I looked for the share of Se replaced by Sb at which the lattice parameter a of GeSeS (Cc) reaches 7.50 Å, within 0.03 Å, by calculating it with PBEsol in VASP. Only 0, 8.33, 12.5 and 25 % can be used as settings.

I started at 12.5 %, which gives 7.89 Å. Because the result is too high and a single point gives no direction, the next run was at 8.33 %. It yields 7.95 Å. The change went the wrong way. Turning to the other side, at 25 %, gives 7.50 Å. This is within the tolerance of the target, so I stopped the search here.

I summarize every run from this section in the following table, in the order in which it was made.

| share replaced (%) | a (Å) |
|---|---|
| 12.5 | 7.89 |
| 8.33 | 7.95 |
| 25 | 7.50 |